The goal is a minimum direct gap of 2.8 eV, with a tolerance of 0.1 eV. We go through 15 crystals that contain indium one at a time and calculate the minimum direct gap with SCAN+rVV10 in VASP. The table below collects the formation energy of the candidates from earlier calculations.

| candidate | structure | formation energy (eV/atom) |
|---|---|---|
| NaIn3Sb2Te2 | P-4m2 | -0.380 |
| MgGaInS4 | R3m | -0.957 |
| InBiSe3 | R3m | -0.450 |
| MgGaInO4 | R3m | -2.332 |
| In3AsP2 | I-4m2 | -0.303 |
| In3AsP2 | P-4m2 | -0.304 |
| Al2GaInN4 | P3m1 | -0.985 |
| InBiS3 | R3m | -0.543 |
| LiIn3Sb2Te2 | P-4m2 | -0.414 |
| ScInSeS | R3m | -1.426 |
| InB4Sb4P | I-4 | 0.324 |
| Al2GaInP4 | P3m1 | -0.529 |
| KIn3Sb2Te2 | P-4m2 | -0.393 |
| AlGaIn4N6 | P3m1 | -0.395 |
| YInSeS | R3m | -1.561 |

The choice follows a trend in earlier results for crystals that contain indium: where the formation energy is higher, the minimum direct gap is mostly smaller.

First, we calculate KIn3Sb2Te2 and obtain 0.2 eV.

Too low, so we turn to YInSeS, whose formation energy of -1.561 eV/atom is lower. It gives 2.4 eV.

This is too low, so the next candidate has a lower formation energy: MgGaInO4, at -2.332 eV/atom. It gives 2.8 eV.

The search therefore ends with this crystal as the one sought.